### Transverse speed of sound across crystals of three elements: a search for a target value

The target is a transverse speed of sound of 1.898 km/s, with a tolerance of 0.070 km/s. We compute candidates from 17 crystals of three elements one after the other, using SevenNet-0 in SevenNet.

Each candidate comes with a known mean atomic mass, as listed here:

| candidate | structure | mean atomic mass (u) |
|---|---|---|
| LuNiSb | half-Heusler | 118 |
| LuCuO3 | cubic perovskite | 57 |
| HfNiSn | half-Heusler | 119 |
| TaRuO4 | Pmn2_1 | 58 |
| Co6NiPt | P4/mmm | 76 |
| Pb6SeS5 | P2/m | 124 |
| Cd2HgSe3 | Imm2 | 110 |
| Nb3SbO10 | Cm | 40 |
| CaGeO3 | cubic perovskite | 32 |
| CoNiCu | P3m1 | 60 |
| Hg3Se2S | I-4m2 | 132 |
| Na6I5Cl | C2/m | 67 |
| ZrHf3N4 | Pm-3m | 85 |
| Na3I2Cl | C2/c | 60 |
| SrPbF4 | R-3m | 62 |
| NaBiO2 | R-3m | 66 |
| BaPbO3 | Imma | 79 |

Among crystals of three elements, a higher mean atomic mass has mostly gone together with a lower transverse speed of sound in earlier results, and the search makes use of this. The search opens with NaBiO2. Its transverse speed of sound is 2.069 km/s. Since the result is too high, we go to a higher mean atomic mass: Co6NiPt, at 76 u, gives 2.405 km/s. Against the rule of thumb, Co6NiPt takes us further from the target, so the mean atomic mass alone does not decide. The search goes on. Since the result is too high, we go to a higher mean atomic mass: ZrHf3N4, at 85 u, gives 2.847 km/s. With ZrHf3N4 we move away from the target despite its mean atomic mass. We keep searching. To lower the result, we pick HfNiSn, whose mean atomic mass is higher at 119 u. The calculation gives 1.758 km/s. A linear estimate from the last two results places the target near a mean atomic mass of 115 u. We take LuNiSb, the closest remaining candidate at 118 u, and obtain 1.914 km/s. We accept LuNiSb, which gives 1.914 km/s and thus meets the target after five runs.